We want the pressure at which GeBiSbS4 (I-4m2) has a mean nearest-neighbour distance of 2.6734 Å. A deviation of up to 0.0050 Å is acceptable. The calculations use PBEsol in VASP 6.6.1. Runs are available only at 0, 2, 4, 6 and 8 GPa.

First run: at 8 GPa, the result is 2.6016 Å. So far the value is too low. We know that pressure usually brings the atoms closer together. The search therefore moves to 4 GPa. The result is 2.6466 Å. Draw a straight line through the last two results. It meets the target near 1.6 GPa. We run the nearest setting, 2 GPa, and get 2.6734 Å. That result is close enough to the target of 2.6734 Å. The search stops here.